At which biaxial strain in the (0001) plane does the density of MoB2 (P6/mmm) reach 7.597 g/cm³, within 0.010 g/cm³? This section answers the question with r2SCAN calculations in VASP 6.6.1. The runs can only be made at the following settings: -3, -2, -1 and 0 %.

The search begins with a run at −3 %, which gives 7.688 g/cm³.

We know that stretching a crystal usually lowers its density. With the current value too high, this points to −2 % as the next setting, which gives 7.591 g/cm³.

With this result close enough to 7.597 g/cm³, the search ends after two runs.